## Tuning the band gap of NaBr (rock salt) by share of Na replaced by Li

We determine the share of Na replaced by Li for which the band gap of NaBr (rock salt) comes to 5.596 eV, within 0.050 eV, by a sequence of calculations with HSE06@PBE in GPAW. The structures used here are those obtained earlier by relaxation with PBEsol. At settings other than 0, 25, 50, 75 and 100 %, no runs could be done.

At 75 %, the first calculation yields 5.893 eV. This value is too high. Since a single run does not indicate in which direction to proceed, a second run is made at 50 %. It gives 5.624 eV. This result is close enough to the target of 5.596 eV, so the search stops here, after two runs in total.